The task is to find, among 12 crystals that contain niobium, a crystal with a mean nearest-neighbour distance of 2.26 Å, to within 0.02 Å, calculating one candidate at a time with SevenNet-0 in SevenNet 0.13.0. We already know the mean atomic mass of all the candidates:

| candidate | structure | mean atomic mass (u) |
|---|---|---|
| KScNb2O6 | I-42m | 37 |
| Zr2NbO6 | Immm | 41 |
| Ba2NbSnO6 | P4/mmm | 58 |
| BaSrNb2O6 | Fm-3m | 51 |
| TaNbC2 | P4/mmm | 74 |
| TaNb5As2P4 | Imm2 | 77 |
| Hf3NbAl12 | Im-3m | 60 |
| ZrNbW2C4 | C2/m | 75 |
| TiNbV2O8 | Immm | 31 |
| K2TaNbO6 | Fm-3m | 45 |
| NbSi2 | P6_422 | 50 |
| NbB | Cmcm | 52 |

Earlier results for crystals that contain niobium show that a higher mean atomic mass mostly goes with a larger mean nearest-neighbour distance, and we use that to pick the next candidate.

The first candidate is NbB, with a mean nearest-neighbour distance of 2.16 Å. The value is too low. The next choice is therefore Ba2NbSnO6, which has a higher mean atomic mass of 58 u, and its result is 2.25 Å. With that result, close to 2.26 Å, this crystal is the one the search was looking for.